The question is at what pressure the Drude plasma energy of AlNi (CsCl type) equals 7.27 eV, give or take 0.01 eV. Each run is a PBEsol calculation in the unnamed code. The available settings are 0, 1.5, 3 and 6 GPa, and no others.

We start at 6 GPa and get 7.36 eV. We started at the end of the range, and the result came out too high. That leaves settings on one side only. Next is 3 GPa, which gives 7.30 eV.

Going by a straight line through the last two results, the target should be near 1.5 GPa. At 1.5 GPa, the nearest setting, we get 7.27 eV. That is within the tolerance, so the search stops here.